### Adjustment of biaxial strain in the (0001) plane to reach a set minimum direct gap for Cs6Cl4O (R-3c)

This search determined the biaxial strain in the (0001) plane at which the minimum direct gap of Cs6Cl4O (R-3c) equalled 2.062 eV within 0.007 eV, using PBE in VASP. Calculations could be carried out only at -2, -1, 0, +1 and +2 %.

The search began at 0 %, where the calculation gave 1.987 eV. The result fell short of the target, but one run alone did not indicate the direction. A second run at +2 % gave 1.915 eV. From the last two runs, a linear estimate placed the target at roughly -2.1 %. The nearest setting available was -2 %, which gave 2.064 eV. This lay within the tolerance, and no further settings were tried.